Let us find, among 9 crystals of space group P-6 that contain germanium, one whose longitudinal speed of sound is 4.699 km/s within 0.050 km/s. We calculate the candidates one by one with SevenNet-l3i5 in SevenNet. Each candidate's mean atomic mass is known in advance and listed here.

| candidate | mean atomic mass (u) |
|---|---|
| Zr3Co3Si2Ge | 64.36 |
| Ta3Co3SiGe2 | 99.22 |
| Zr3Co3SiGe2 | 69.31 |
| Hf3Co3Si2Ge | 93.45 |
| Fe3Rh3SiGe2 | 72.18 |
| Ni3Pd3Si2Ge | 69.35 |
| Ti3Co3SiGe2 | 54.86 |
| Ge3Sn3N8 | 49.01 |
| Hf3Co3SiGe2 | 98.40 |

This trend holds for crystals of space group P-6 that contain germanium in earlier results: a higher mean atomic mass mostly comes with a lower longitudinal speed of sound. It helps us decide which candidate to try. Our first calculation is for Fe3Rh3SiGe2, and it gives a longitudinal speed of sound of 5.150 km/s. Too high a result points to a higher mean atomic mass, and Hf3Co3Si2Ge, at 93.45 u, is calculated next, yielding 4.924 km/s. That's above the target. Next is Ta3Co3SiGe2, whose mean atomic mass is higher at 99.22 u, and it gives 4.678 km/s. The result is close enough, so the search can stop here with this crystal.